Question: which of these 10 crystals of space group P3m1 reaches a mean nearest-neighbour distance of 2.4127 Å, within 0.0100 Å? I answer it by calculating candidates one by one with PBE+D3(BJ) in VASP.

Known in advance is the mean atomic mass of each candidate, as follows.

| candidate | mean atomic mass (u) |
|---|---|
| BiAsPI | 110.44 |
| WMo3SeS7 | 64.59 |
| Mo2TeS3 | 69.28 |
| MgZn3O4 | 35.56 |
| In3B5Sb8 | 85.79 |
| Pt2SeS3 | 94.22 |
| ZrPtSe2S2 | 84.73 |
| TiReMo2S8 | 56.87 |
| CrWSe2S2 | 76.32 |
| ScBP2 | 29.43 |

I choose using a trend from earlier results for crystals of space group P3m1: where the mean atomic mass is higher, the mean nearest-neighbour distance is mostly larger as well.

First I calculate Mo2TeS3: 2.4581 Å. The value is too high, so the next candidate is WMo3SeS7, with a lower mean atomic mass of 64.59 u. It yields 2.4121 Å. The result is within the tolerance, so this is the crystal I wanted.